### The effective electron mass across crystals of space group I4_1/amd and how to locate a target value

Which of these 9 crystals of space group I4_1/amd has an effective electron mass of 0.7 mₑ, within 0.1 mₑ? We calculate the effective electron mass with PBE in Quantum ESPRESSO, one candidate at a time.

For each candidate, the minimum direct gap is known from previous calculations. We list these values first.

```
candidate,minimum direct gap (eV)
TiCO4,2.176
CaWO4,4.359
TlReS4,1.151
BaCu2O2,1.397
CaMoO4,3.751
LuAlN2,1.399
ZrSiO4,4.806
CaCu2O2,1.531
BiVO4,2.741
```

Earlier results for crystals of space group I4_1/amd show that those with a larger minimum direct gap mostly have a larger effective electron mass. We use this to guide the choice. The search starts at CaMoO4, and the effective electron mass we obtain is 1.2 mₑ. Since we are above the target, we move to a smaller minimum direct gap. The candidate is BiVO4 (2.741 eV), and it gives 1.2 mₑ. Too high. We therefore choose TiCO4, with a smaller minimum direct gap of 2.176 eV, and obtain 5.2 mₑ. With TiCO4, the result moved away from the target although the minimum direct gap pointed the other way. We take this into account and go on. Since we are above the target, we move to a smaller minimum direct gap. The candidate is TlReS4 (1.151 eV), and it gives 0.7 mₑ. This crystal is the one we were looking for, since its result lies within the tolerance of the target.